### Target longitudinal speed of sound of Sr2BrN (R-3m): search over share of Sr replaced by Ba

At which share of Sr replaced by Ba does the longitudinal speed of sound of Sr2BrN (R-3m) reach 3.707 km/s, within 0.040 km/s? This is determined by calculations with PBEsol in VASP. No settings other than 0, 25, 50, 75 and 100 % were considered in the calculations.

The first run, at 0 %, gives 4.399 km/s.

A value that was too high was obtained in the first run, which used one of the two extreme settings. The remaining candidates all lay on one side, and 50 % was taken next. The result was 3.907 km/s.

A straight line through the last two runs reaches the target at about 70 %. The nearest available setting is 75 %, which gives 3.703 km/s.

The target 3.707 km/s is thereby reached within the tolerance, and no further runs were made.